Which of these 14 crystals that contain aluminium has a density of 3.44 g/cm³, within 0.20 g/cm³? We'll check them one by one, using PBE in VASP.

The table lists the mean atomic mass for each candidate. We have those numbers already.

```
candidate	structure	mean atomic mass (u)
AlGa	Aem2	48.35
Al4As3P	P-43m	45.46
Al2SnO5	P-1	31.58
Al2GaInP3N	Pm	43.18
AlW2Si3	P4mm	79.82
TaAl5	P-3m1	52.64
MnAlInCo	Imma	63.92
Al3Ga3SbAs5	P3m1	65.54
Al2In5N7	R-3m	51.87
Al2GaIn2Sb5	Imm2	96.21
Al3FeCo4	Im-3m	46.57
Al6As3PN2	P31m	37.14
Al2CuAg	R3m	56.34
Al2CoNi2Pt	P4mm	70.89
```

We look at earlier results for crystals that contain aluminium. Those with a higher mean atomic mass mostly show a higher density. So we choose with that in mind.

First candidate: Al3Ga3SbAs5. Result: 4.40 g/cm³. Above target. Next is Al2CuAg, whose mean atomic mass is lower, at 56.34 u. We get 6.00 g/cm³. That's the wrong way for Al2CuAg, even though the rule of thumb said otherwise. So the mean atomic mass isn't everything. The search goes on. Because the result was too high, the search turned to a lower mean atomic mass. Al6As3PN2, with a mean atomic mass of 37.14 u, gave 3.44 g/cm³. That matches 3.44 g/cm³. This is the one. It took three runs.